The goal is a longitudinal speed of sound of 5.84 km/s, within 0.20 km/s, among 15 crystals of space group P-3m1. The candidates are calculated one by one with MACE-MPA-0 in MACE 0.3.16.

The table below collects the volume per atom for every candidate, taken from earlier calculations.

```json
[
  {"candidate": "MnFe3Co2", "volume per atom (Å³)": 11.501},
  {"candidate": "CrPtSb2", "volume per atom (Å³)": 20.800},
  {"candidate": "ReMo2O9", "volume per atom (Å³)": 14.052},
  {"candidate": "Sc2InN3", "volume per atom (Å³)": 12.003},
  {"candidate": "HfTa2SiC2", "volume per atom (Å³)": 13.601},
  {"candidate": "Al8InPb3", "volume per atom (Å³)": 22.255},
  {"candidate": "Hf3C2N", "volume per atom (Å³)": 12.216},
  {"candidate": "In2AgAu2", "volume per atom (Å³)": 22.066},
  {"candidate": "MgBe2As2", "volume per atom (Å³)": 16.267},
  {"candidate": "LuYO3", "volume per atom (Å³)": 13.257},
  {"candidate": "NiRh2", "volume per atom (Å³)": 13.290},
  {"candidate": "Al3Ga4InO12", "volume per atom (Å³)": 10.555},
  {"candidate": "MnFe5", "volume per atom (Å³)": 10.696},
  {"candidate": "In2Ni3Au", "volume per atom (Å³)": 15.054},
  {"candidate": "YSc2N3", "volume per atom (Å³)": 12.625}
]
```

For crystals of space group P-3m1, earlier results suggest that the volume per atom and the longitudinal speed of sound mostly move in opposite directions, so those with a larger volume per atom tend to have a lower longitudinal speed of sound. This guides the choice.

A first calculation for ReMo2O9 gives a longitudinal speed of sound of 8.02 km/s. That is too high, so a crystal with a larger volume per atom is next: MgBe2As2, whose volume per atom is 16.267 Å³. It gives 5.80 km/s. This crystal therefore fulfils the search, which ends after two runs.